### Looking through crystals of space group Cm for a target minimum direct gap

I looked for a crystal with a minimum direct gap of 0.41 eV, within 0.10 eV, among 12 crystals of space group Cm, working through them one at a time with PBE in Quantum ESPRESSO 7.5. The mean atomic mass, which did not need calculating, is given for each candidate in the table below.

| candidate | mean atomic mass (u) |
|---|---|
| HfSiN2O | 50.1 |
| Sc2Ge2Te5 | 97.0 |
| SnPbTeS | 121.4 |
| Ga2Cd3SnO8 | 51.7 |
| GaInAsP | 72.6 |
| ScAl2GaN4 | 28.1 |
| AlGa4InN6 | 42.1 |
| Zn3Te2S | 80.6 |
| Rb6ScAlO6 | 48.6 |
| Zr2HfTiO8 | 44.7 |
| TiSiN2O | 24.0 |
| ZrSiN2O | 32.7 |

For crystals of space group Cm, earlier results show the mean atomic mass and minimum direct gap mostly move in opposite directions: where the mean atomic mass is higher, the minimum direct gap is mostly smaller. That guided the choice.

For Sc2Ge2Te5, the first one I calculated, the result was 1.04 eV.

To bring the value down, the next candidate needed a higher mean atomic mass, so I took SnPbTeS (121.4 u), which gave 0.38 eV.

That makes this crystal the one being looked for, and the search stops here.